Target density within a set of crystals of space group Pmmm

Which of 12 crystals of space group Pmmm has a density of 12.34 g/cm³, within 0.30 g/cm³? To answer this, candidates are calculated one after another using TPSS in VASP.

Each candidate's mean atomic mass is known beforehand and is given in the table below.

```
candidate   mean atomic mass (u)
ZrHfTi6O16                  33.9
MnNiPdPt                   103.8
CoNiIrW                    123.4
NbCoNiIr                   100.7
Y2ScInN4                    49.2
CoNiIrMo                   101.4
Ti3VSi4                     38.4
MnCoNiPt                    91.9
FeCoNi4Pt2                  92.5
Ti3TaSi4                    54.6
CoNi4PdPt2                  98.8
Ti3NbSi4                    43.6
```

Previous results show a tendency, within crystals of space group Pmmm, for a higher mean atomic mass to go with a higher density. This informs the order in which candidates are examined.

First to be calculated is ZrHfTi6O16, with a density of 5.04 g/cm³. The result lies below the target. The next choice, MnCoNiPt, has a higher mean atomic mass of 91.9 u and gives 12.42 g/cm³. With this the search is complete after two runs: this is the crystal required.